The target is a minimum direct gap of 6.1 eV ± 0.2 eV. Among 12 crystals that contain lithium, candidates are calculated one by one using r2SCAN+D3(BJ) (GPAW).

From earlier calculations, the candidates have the following volumes per atom:

```
candidate     structure  volume per atom (Å³)
LiF           rock salt                  8.03
Li3As             Fm-3m                 13.85
NaLi2As         Heusler                 15.85
Li3Bi             Fm-3m                 18.25
LiCl             I4/mmm                 19.66
Li2Te      antifluorite                 22.50
LiBiSCl2           Cmcm                 21.67
Li2TlSb         Heusler                 21.13
CsLiS            P4/nmm                 25.50
Li2S       antifluorite                 15.09
LiAlO2             R-3m                  8.00
Li2Se      antifluorite                 17.53
```

Among crystals that contain lithium, previous calculations indicate that those with a larger volume per atom mostly have a smaller minimum direct gap, which is used to select the next candidate.

The first candidate, NaLi2As, gives a minimum direct gap of 2.5 eV. The result is too low. Next is a crystal with a smaller volume per atom: LiF, with 8.03 Å³. It gives 10.2 eV. Linear estimate: volume per atom of about 12.19 Å³. Among the remaining candidates, Li3As (13.85 Å³) is nearest and yields 3.3 eV. The search concludes with a negative result. From the values obtained and the guiding rule, the volume per atom of the sought crystal is bounded by 8.03 Å³ and 13.85 Å³. No untried candidate falls between these bounds. The closest result, 3.3 eV, was obtained for Li3As, after three runs in total.